Candidates for a given minimum direct gap from crystals of four elements

We look for a crystal among 14 crystals of four elements whose minimum direct gap is 2.7 eV, to within 0.1 eV. Each candidate is calculated in turn, using PBEsol in GPAW 26.7.0. The atomic positions and cell shapes were taken from a prior r2SCAN relaxation. For every candidate, the mean atomic mass is known in advance. It is listed below.

```
candidate             mean atomic mass (u)
ZnCdC2O6 (R-3)                       29.78
SrTi2PbO6 (P4/mmm)                   48.65
YTi2AgO6 (I-42m)                     38.85
SnPb3Te2Se2 (Pm)                    144.18
SrHfAl2O6 (P4/mmm)                   41.61
Ba2Na2CS (P-6m2)                     60.79
Ga6Sb2AsP3 (C2)                      69.14
K2Na2I2O (I4/mmm)                    56.28
BaMgTe2O7 (Ama2)                     48.08
AlInCd2O5 (P6_3/mmc)                 49.62
NbAlPb2O6 (Amm2)                     63.03
La2Lu2Y2O9 (P3m1)                    63.30
ZnCdHgTe3 (Cm)                      126.86
ZnCd3Te2Se2 (P3m1)                  101.97
```

Earlier results for crystals of four elements show that those with a higher mean atomic mass mostly have a smaller minimum direct gap. This trend guides the choice of candidates. The first candidate is SrTi2PbO6. Its minimum direct gap comes out as 2.0 eV. This is too low. A crystal with a lower mean atomic mass is next: ZnCdC2O6, with 29.78 u. It gives 4.0 eV. The target is estimated at a mean atomic mass of about 42.05 u by a straight line through the last two points, and SrHfAl2O6, with 41.61 u, is the closest remaining choice. It gives 2.7 eV. The target is reached with SrHfAl2O6, at 2.7 eV. This took three runs.